The aim is to find, among 11 crystals that contain gallium, one with a minimum direct gap of 2.35 eV, within 0.09 eV. Candidates are calculated one at a time with LDA in Elk. All calculations start from structures relaxed with PBEsol. Known values of mean atomic mass for all candidates are as follows.

| candidate | structure | mean atomic mass (u) |
|---|---|---|
| YScGaN3 | P3m1 | 40.93 |
| GaBAs2 | P-4m2 | 57.59 |
| AlGaBN3 | P3m1 | 24.92 |
| GaInP2 | P-4m2 | 61.62 |
| Al2GaSb3 | P3m1 | 81.49 |
| YSc2GaN4 | C2/m | 38.07 |
| AlGa2As3 | I-4m2 | 65.20 |
| GaAgO2 | P6_3/mmc | 52.40 |
| GaAlN2 | R-3m | 31.18 |
| Ga2O3 | P-3m1 | 37.49 |
| GaAlSb2 | R3m | 85.06 |

Among crystals that contain gallium, a higher mean atomic mass has mostly gone with a smaller minimum direct gap in earlier results. The search uses this as a guide.

Starting with YScGaN3, the minimum direct gap comes out as 1.70 eV. GaAlN2 follows, as its mean atomic mass of 31.18 u is lower and the last result was too low. The result is 2.68 eV. From a linear estimate through the last two results, the target lies near a mean atomic mass of 34.46 u. The closest remaining candidate is Ga2O3, at 37.49 u, giving 2.33 eV. This matches the target of 2.35 eV within the tolerance, and after three runs the crystal sought has been found.